Calculations with PBE, performed in CP2K, are used to locate the biaxial strain in the (001) plane at which CaMgHfGe2 (Cmmm) has an in-plane stress of 1.6 GPa, within 0.2 GPa. Calculations are available only at the following settings: -2, -1, +1 and +2 %.

An initial run is made at +2 %, and it gives 2.2 GPa. It is well established that more stretching needs more tensile stress. As the current result was too high, the setting -1 % was the sensible next choice, and it returned -1.4 GPa. The target lies between the results at -1 % and +2 %, so the next run is at +1 %, between the two. It gives 1.2 GPa. This search finds no suitable setting. The results for the neighbouring settings +1 % and +2 % enclose 1.6 GPa, though neither comes within the tolerance. The nearer result belongs to +1 %, at 1.2 GPa, and a linear interpolation between the pair meets the target at about +1.4 %.